**Screening crystals that contain scandium for a target longitudinal speed of sound**

Using UPET with PET-OMat-S, I determine which of 12 crystals that contain scandium has a longitudinal speed of sound of 3.643 km/s, to within 0.100 km/s, by calculating one candidate after another.

For every candidate I already have the mean atomic mass:

\begin{tabular}{lr}
\hline
candidate & mean atomic mass (u) \\
\hline
La3ScBr3 (Pm-3m) & 100 \\
Sc3BBi (Pm-3m) & 71 \\
ScRu3C (Pm-3m) & 72 \\
CaLuScTe2Se2 (P2/m) & 96 \\
ScS (rock salt) & 39 \\
Sc2HfN3 (P-3m1) & 52 \\
ScZnNi (Cmcm) & 56 \\
Sc2Ga2InN5 (R-3m) & 41 \\
ScAlBi2O6 (R3) & 59 \\
ScBi (rock salt) & 127 \\
ScNbGa2 (P4/mmm) & 69 \\
ScCrH2 (Pmmm) & 25 \\
\hline
\end{tabular}

Among crystals that contain scandium, a higher mean atomic mass has mostly gone with a lower longitudinal speed of sound in earlier results. I let this guide my choice.

Run 1: ScNbGa2, with a longitudinal speed of sound of 5.516 km/s.

Too high. The next candidate has a higher mean atomic mass: La3ScBr3 (100 u). The result is 3.482 km/s.

From a straight line through the previous two points, I expect the target at a mean atomic mass of roughly 98 u. I calculate CaLuScTe2Se2 (96 u), the nearest one left, and obtain 3.664 km/s.

That matches the target of 3.643 km/s within the tolerance, and I stop after three runs.